Goal: among 10 crystals that contain tungsten, find one with a density of states near the Fermi level of 0.31 states/eV per atom (tolerance 0.03 states/eV per atom). Each candidate is calculated separately in VASP at the r2SCAN-L level. Before these calculations, all structures had been relaxed using r2SCAN.

The mean atomic mass, already known, is listed for each candidate:

```
candidate         mean atomic mass (u)
Pt2W (Cmcm)                     191.33
Ir2W (Cmcm)                     189.43
WAs2 (Cmc2_1)                   111.23
NbAl5AgW2 (Fmm2)                 78.15
Ni2W (Cmcm)                     100.41
Ru4W (I4/m)                     117.62
Rh2W (Cmcm)                     129.89
AlWO4 (Cmmm)                     45.80
WSiC2 (R3m)                      58.99
Ir4W (I4/m)                     190.54
```

For crystals that contain tungsten, earlier results link a higher mean atomic mass with a higher density of states near the Fermi level in most cases. Candidates are picked with this in mind.

1. Run 1 is Ir4W. Result: 0.85 states/eV per atom.
2. Since the value is too high, a crystal with a lower mean atomic mass is chosen next. This is NbAl5AgW2, with 78.15 u, and it gives 0.53 states/eV per atom.
3. To bring the value down, AlWO4 is chosen (mean atomic mass 45.80 u, lower). Result: 0.17 states/eV per atom.
4. A straight line through the last two results puts the target at a mean atomic mass of about 58.38 u. Nearest among those left is WSiC2 (58.99 u), which gives 0.40 states/eV per atom.

Nothing found. The rule and the results so far put the wanted mean atomic mass between 45.80 u and 58.99 u. No candidate left untried lies in that window. Nearest was WSiC2, at 0.40 states/eV per atom.